## LiBeP (P4/nmm): adjusting strain along [001] under uniaxial stress to reach a given volume per atom

Using Quantum ESPRESSO 7.5 at the PBEsol level, we searched for the strain along [001] under uniaxial stress giving LiBeP (P4/nmm) a volume per atom of 12.79 Å³, within 0.01 Å³. Only -0.75, 0, +0.75 and +1.5 % can be used as settings for the runs.

A first calculation at 0 % yields 12.72 Å³. The current value is too low. As stretching a crystal usually gives it more volume, +1.5 % is the sensible next step, and it gives 12.87 Å³.

The last two points, joined by a straight line, meet the target at about +0.70 %. We used +0.75 %, the nearest setting, which gives 12.80 Å³. That meets the tolerance, and the search finishes after three runs.